We are given 9 crystals of space group C222_1. We look for one whose band gap equals 5.37 eV to within 0.20 eV. Each candidate is calculated separately with LDA in VASP 6.6.1. The crystal structures were relaxed beforehand with r2SCAN. The table below gives the known mean atomic mass of every candidate.

```
candidate  mean atomic mass (u)
AlGa2Sb3                  88.62
GeO2                      34.88
CO2                       14.67
SnO2                      50.24
SnSiO4                    35.13
SiGeO4                    27.45
SiO2                      20.03
SnPbF4                    66.98
AlB2Sb3                   68.98
```

For crystals of space group C222_1, earlier results link the mean atomic mass to the band gap. A higher mean atomic mass mostly comes with a smaller band gap. The search follows this trend. The first candidate is CO2. Its band gap comes out as 6.79 eV. We are above the target. We therefore move to a higher mean atomic mass. The candidate SiGeO4 has 27.45 u and gives 4.33 eV. From the last two points, a straight line predicts a mean atomic mass of roughly 22.05 u. The nearest remaining crystal is SiO2, with 20.03 u. It yields 5.49 eV. The tolerance is met. We have found the crystal after three runs.